## Finding a target lattice parameter a among crystals of the NiAs type

We search 13 crystals of the NiAs type for a lattice parameter a of 3.453 Å within 0.050 Å, running PET-OMat-S in UPET on one candidate after another.

The mean atomic mass is known beforehand for each candidate:

```
candidate  mean atomic mass (u)
SiGe                       50.4
NbN                        53.5
MoC                        54.0
AuSn                      157.8
GeSn                       95.7
CoBi                      134.0
PdPb                      156.8
InAs                       94.9
AlN                        20.5
InN                        64.4
NiSe                       68.8
GdN                        85.6
AlP                        29.0
```

Earlier results show a trend within crystals of the NiAs type. A higher mean atomic mass mostly comes with a larger lattice parameter a, which points to the next candidate.

The first calculation, for PdPb, returns a lattice parameter a of 4.287 Å. That is too high, so the next candidate has a lower mean atomic mass: GdN, at 85.6 u. It gives 3.461 Å. That result matches the target within the tolerance, and this crystal is the one the search looks for.